# A search over crystals of space group Cm that contain sulfur for a set band gap

Exercise: which of 14 crystals of space group Cm that contain sulfur has a band gap of 0.205 eV, within 0.050 eV? The band gap is calculated with PBEsol in VASP, one candidate at a time.

We already know the formation energy of every candidate from earlier calculations. The values are as follows.

<table>
<tr><th>candidate</th><th>formation energy (eV/atom)</th></tr>
<tr><td>Mg2Cd6Te3Se4S</td><td>-0.615</td></tr>
<tr><td>Sn4Te3S5</td><td>-0.280</td></tr>
<tr><td>PtSn3Se7S</td><td>-0.373</td></tr>
<tr><td>ZrPtTe2S2</td><td>-0.754</td></tr>
<tr><td>Pb6Te3Se2S</td><td>-0.446</td></tr>
<tr><td>MgCd5SeS5</td><td>-0.735</td></tr>
<tr><td>Mg5HgTeSe4S</td><td>-0.992</td></tr>
<tr><td>Nb2B2S7O</td><td>-0.798</td></tr>
<tr><td>MgZn3Se2S2</td><td>-0.845</td></tr>
<tr><td>Li4Nb4SO7</td><td>-2.324</td></tr>
<tr><td>ZnCd5SeS5</td><td>-0.628</td></tr>
<tr><td>Sn4Te2SeS5</td><td>-0.311</td></tr>
<tr><td>Cd10Se9S</td><td>-0.561</td></tr>
<tr><td>MgCd4HgSeS5</td><td>-0.657</td></tr>
</table>

To choose, we look at earlier results for crystals of space group Cm that contain sulfur. There, a smaller band gap mostly goes with a higher formation energy.

First we calculate MgCd4HgSeS5. This gives 0.933 eV.

The value is above the target. The next candidate should have a higher formation energy. We take Sn4Te3S5, whose formation energy is -0.280 eV/atom. The result is 0.000 eV.

A linear estimate from the last two results gives a formation energy of about -0.363 eV/atom. Among the crystals left, PtSn3Se7S is nearest, at -0.373 eV/atom. There we get 0.239 eV.

So this is the crystal we wanted. The search took three runs.